### Rb2S (antifluorite): finding the biaxial strain in the (001) plane that gives the wanted density

We want the density of Rb2S (antifluorite) to be 3.04 g/cm³, give or take 0.01 g/cm³. The setting we change is the biaxial strain in the (001) plane. Each run is a PBEsol calculation in Quantum ESPRESSO. Pick from -1.6, -0.8, 0, +0.8 and +1.6 %. Those are the only settings we can run.

At +1.6 %, the first run gives 2.96 g/cm³. The last value was too low. Since stretching a crystal usually lowers its density, the right move is toward 0 %. The result there is 3.02 g/cm³. A straight line through the last two runs reaches the target at about −0.53 %. The nearest available setting is −0.8 %. It gives 3.05 g/cm³. The search ends here, after three runs, since this result meets the target within the tolerance.